# Step by step: choosing the biaxial strain in its plane for a wanted maximum zone-centre phonon frequency without LO shift in SnSb2Te2S2 (single layer)

Here we want to know what biaxial strain in its plane brings the maximum zone-centre phonon frequency without LO shift of SnSb2Te2S2 (single layer) to 233.5 cm⁻¹, within a tolerance of 0.5 cm⁻¹. Each step is a calculation with PET-OMAD-S using UPET. Keep in mind that runs can only be done at the following settings: -1, -0.5, 0, +0.5 and +1 %.

The first calculation, at 0 %, gives 236.2 cm⁻¹. Too high so far. One run is not enough to tell the direction, so the next calculation is at −1 %, giving 240.2 cm⁻¹. Next, we draw a straight line through the last two points. It meets the target near +0.67 %, so we run at +0.5 %, the closest setting, and get 233.6 cm⁻¹. We are now within the tolerance, which ends the search after three runs.

All of the runs discussed so far are collected in the following table, from first to last.

| strain (%) | max. phonon at Γ, no LO shift (cm⁻¹) |
|---|---|
| 0 | 236.2 |
| −1 | 240.2 |
| 0.5 | 233.6 |